For ScAlO3 (R32), runs with PBEsol in VASP 6.6.1 were used to locate the strain along [0001] under uniaxial stress that gives a mean nearest-neighbour distance of 1.9504 Å ± 0.0006 Å. The search is restricted to the computed settings, namely -2, -1, 0, +1 and +2 %.

The search begins at 0 %, where the result is 1.9558 Å.

As stretching a crystal usually moves its atoms apart, and the value obtained so far was too high, the search continued with -2 %. The result was 1.9501 Å. This value lies within the tolerance of the target, and the search stops after two runs.